### Tuning the lattice parameter c of ScTaO4 (P-4m2) by pressure

Looking for the pressure that gives ScTaO4 (P-4m2) a lattice parameter c of 5.0531 Å (within 0.0030 Å). Using LDA in VASP 6.6.1. Settings are limited to 0, 1.5, 3 and 4.5 GPa. Other values cannot be run.

At 1.5 GPa the value is 5.0607 Å. So far the value is too high. We know that pressure usually shortens the lattice parameters. That points to 3 GPa, which gives 5.0439 Å. The search ends here. The results for 1.5 GPa and 3 GPa bracket 5.0531 Å, but both miss the tolerance. 1.5 GPa comes closest with 5.0607 Å. A line through the two results hits 5.0531 Å near 2.2 GPa.